The task is to find the share of Zr replaced by Ta at which ZrC (rock salt) has a density of 7.713 g/cm³, within 0.400 g/cm³. Calculations with PBEsol in VASP provide the answer. For this task, you pick your runs from 0, 25, 50, 75 and 100 % and from nothing else.

Run one uses 75 % and returns 12.491 g/cm³.

This lies too high. To learn which way the value moves, a second run at 25 % follows, giving 8.541 g/cm³.

The value moved toward the target but did not reach it. You continue to 0 % and get 6.728 g/cm³.

The target of 7.713 g/cm³ lies between the results for 0 % and 25 %, which are neighbours among the available settings. Neither result falls within the tolerance, so the search ends without a match. The closest is 25 % with 8.541 g/cm³, and linear interpolation puts the target at about 14 %.

The following table gathers the runs described above, in the order in which they ran.

| share replaced (%) | density (g/cm³) |
|---|---|
| 75 | 12.491 |
| 25 | 8.541 |
| 0 | 6.728 |